At which biaxial strain in the (001) plane does the density of V3Si (Pm-3n) reach 5.922 g/cm³, within 0.010 g/cm³? This is determined by calculations with PBEsol in VASP 6.6.1. No settings other than 0, +1, +2 and +3 % were considered in the calculations.

A first run is made at 0 %. It gives 5.971 g/cm³.

The next run used +1 %, which gave 5.921 g/cm³. This setting was chosen on the side indicated by physics, since stretching a crystal usually lowers its density and the preceding value was too high.

This value lies within the tolerance, so the search was concluded after two runs.

From an interpolation between the runs, exactly 5.922 g/cm³ is expected at about +0.98 %.